The aim is to find, among 12 single layers, one with an electron affinity of 4.251 eV, within 0.090 eV. Candidates are calculated one after another with HSE06 in VASP 6.6.1. The crystal structures were relaxed beforehand with PBEsol. For each candidate, the band gap is already known from previous calculations. The table lists these values.

```
candidate  band gap (eV)
Sc2ZnSe4            1.78
SnPbO2              3.32
HfS3                1.94
MgHgCl4             4.18
MgGeI4              3.17
Hf2SnS6             1.90
PbP                 1.13
AuBr                1.39
TiGeO3              2.79
SrSbSe3             2.19
MnNi2Cl6            3.69
CdHgCl4             4.13
```

Earlier results for single layers show that those with a larger band gap mostly have a smaller electron affinity. This guides the choice of the next candidate.

First comes PbP, with an electron affinity of 4.491 eV.

Since the value is too high, AuBr is chosen next for its larger band gap, 1.39 eV. It gives 5.340 eV.

The rule of thumb fails for AuBr, whose result moved away from the target. The band gap is only part of the picture. The search goes on. Since the value is too high, SrSbSe3 is chosen next for its larger band gap, 2.19 eV. It gives 4.303 eV.

That matches the target of 4.251 eV, so this is the crystal sought. The search stops here.